The search covers 13 crystals that contain zirconium and seeks a volume per atom of 13.09 Å³, within 0.20 Å³, using AM05 in VASP for one candidate after another. Each candidate comes with a known mean atomic mass, given below.

| candidate | structure | mean atomic mass (u) |
|---|---|---|
| Sr2ZrNbO6 | P4/mmm | 46 |
| ZrHfGe2O6 | R3m | 51 |
| Zr3HfO8 | Pm-3m | 48 |
| ZrTiN2 | P-6m2 | 42 |
| BaSrZrTiO6 | P4mm | 46 |
| ZrTiO4 | I-4m2 | 34 |
| BaZr2SnO6 | Pmm2 | 53 |
| ZrHfSn2O8 | Pmm2 | 53 |
| ZrHfPb2O6 | R3m | 78 |
| Li2ZrO3 | C2/c | 26 |
| Ba2ZrTaO6 | P4/mmm | 64 |
| ZrSiC2 | R3m | 36 |
| Ba2ZrO4 | I4/mmm | 61 |

In earlier results for crystals that contain zirconium, the volume per atom is mostly larger when the mean atomic mass is higher. The candidates are chosen with this in mind. Starting with ZrTiO4, the search obtains 12.82 Å³. Since the value lies below the target, the search picks ZrSiC2, whose mean atomic mass of 36 u is higher. It gives 13.13 Å³. The crystal therefore fits the target, which ends the search.